## Finding the share of N replaced by S at which TiNbN2 (I4_1/amd) reaches a target distance to the site's neighbours

Calculations at the MACE-MPA-0 level in MACE were used to locate the share of N replaced by S at which TiNbN2 (I4_1/amd) attains a distance to the site's neighbours of 2.293 Å, to within 0.040 Å. Runs can be carried out only at 0, 6.25, 12.5 and 25 %, with no intermediate settings.

At 12.5 %, the initial run returns 2.388 Å. This exceeds the target, so a second run at 6.25 % was needed to see which way to proceed, and it gives 2.367 Å. Moving in the same direction to 0 %, since the last step had not gone far enough, we find 2.172 Å. The target of 2.293 Å lies between the results for the neighbouring settings 0 % and 6.25 %, but neither result is within the tolerance. The closer of the two is 6.25 %, with 2.367 Å, and a straight line between the two results reaches the target at about 3.9 %.